To find out which pressure gives AlAgSeO (Pmm2) a lattice parameter c of 6.06 Å, within 0.01 Å, we carry out a series of revPBE+D3(BJ) calculations in CP2K. Calculations are available only at the following settings: 0, 0.5, 1.5 and 2 GPa.

The first run, at 0 GPa, gives 6.17 Å.
The value so far is too high. Since pressure usually shortens the lattice parameters, the next setting to try is 1.5 GPa, which gives 6.06 Å.
Since this agrees with 6.06 Å within the tolerance, the search is complete after two runs.